Our target is a band gap of 0.5 eV, within 0.1 eV, among 13 films that contain magnesium. The band gap is calculated one crystal at a time with PBE in VASP 6.6.1.

For reference, these are the mean nearest-neighbour distances of the candidates from earlier calculations.

| candidate | crystal structure | film | mean nearest-neighbour distance (Å) |
|---|---|---|---|
| Mg3ZnO4(11-20) | P3m1 | 4.9 Å | 1.9199 |
| MgZn4Te4Se(100) | Imm2 | 8.7 Å | 2.5959 |
| MgPtSb(110) | half-Heusler | 4.5 Å | 2.5981 |
| MgCdTe2(11-20) | P3m1 | 11.4 Å | 2.7928 |
| LaMgHg2(110) | Heusler | 5.3 Å | 3.1673 |
| MgAlAg2(110) | Heusler | 4.6 Å | 2.7936 |
| Mg2Si(110) | antifluorite | 9.0 Å | 2.7085 |
| MgCdSe2(11-20) | P3m1 | 6.5 Å | 2.5701 |
| YMg(110) | CsCl type | 16.1 Å | 3.2581 |
| Mg2ZnPd(110) | Heusler | 11.4 Å | 2.7430 |
| MgAu(110) | CsCl type | 14.0 Å | 2.8355 |
| Mg2ZnHgTe4(11-20) | R3m | 11.4 Å | 2.7416 |
| Mg2ZnO3(100) | C2/m | 19.2 Å | 2.1229 |

For films that contain magnesium, earlier results suggest a simple rule: a larger mean nearest-neighbour distance mostly means a smaller band gap. We follow it here.

First up is Mg3ZnO4(11-20), with a band gap of 2.3 eV. Since the result is above the target, we pick MgZn4Te4Se(100), with a larger mean nearest-neighbour distance of 2.5959 Å. Result: 1.6 eV. Too high, so we move to a larger mean nearest-neighbour distance and try MgAu(110) (2.8355 Å), which gives 0.0 eV. A straight line through the last two results puts the target at a mean nearest-neighbour distance of about 2.7606 Å. Of those left, Mg2ZnPd(110) comes nearest (2.7430 Å), and it gives 0.0 eV. Below the target, so we choose Mg2Si(110), whose mean nearest-neighbour distance of 2.7085 Å is smaller, and obtain 0.5 eV. That does it: Mg2Si(110) gives 0.5 eV, within tolerance, after five runs.